We want to find, among 9 crystals of space group Fmm2 that contain sulfur, one whose formation energy is -0.827 eV/atom to within 0.010 eV/atom. Each candidate is calculated in turn with PBE in Quantum ESPRESSO.

Earlier calculations already give the volume per atom of each candidate, as listed in the table below.

```
candidate     volume per atom (Å³)
MgZnCd2Se2S2                  25.5
Zn3CdSe2S2                    23.2
K3PSe2S2                      30.4
K2Sr8Si3S5                    30.4
Cs2Sr8Si3S5                   33.4
Rb2Sr8Si3S5                   32.0
Na3PSe2S2                     23.8
Li3PSe2S2                     21.6
ZnCd3Se2S2                    26.2
```

To pick candidates, we rely on what earlier results for crystals of space group Fmm2 that contain sulfur show: those with a larger volume per atom mostly have a lower formation energy. For K2Sr8Si3S5, the first candidate, the calculation yields -0.998 eV/atom. Because the result is too low, we choose Na3PSe2S2 next, whose volume per atom of 23.8 Å³ is smaller. Its value is -0.826 eV/atom. Since the result agrees with the target value, -0.827 eV/atom, within the tolerance, this is the crystal we wanted.